Finding a target effective hole mass within crystals of four elements

Among 10 crystals of four elements, I search for an effective hole mass of 1.5 mₑ within 0.1 mₑ, using PBE in VASP 6.6.1 for one candidate after another.

Earlier calculations provide the band gap for each candidate, as follows.

```
candidate    structure  band gap (eV)
BaMg2AsP          P4mm          1.124
Al3In2Sb4As       Imm2          0.316
Al3Ga2InSb6         C2          0.360
YAl4GaN6            C2          2.952
NaLiCu2Te2       P-3m1          0.821
YSc3Al2N6         Pmm2          0.528
Zr2HfMoO8         Pmm2          0.476
Al2GaInO6        P-3m1          2.473
Mg2BeCd2Te5        R3m          1.342
Al3InSb2P2          Cm          0.821
```

Among crystals of four elements, those with a larger band gap have mostly shown a larger effective hole mass in earlier results. I relied on this when selecting candidates. For NaLiCu2Te2, the first candidate, I get 0.2 mₑ. Since the value is below the target, I choose Al2GaInO6, whose band gap is larger at 2.473 eV. Its result is 1.5 mₑ. With this result, the search is complete. This is the crystal I was after.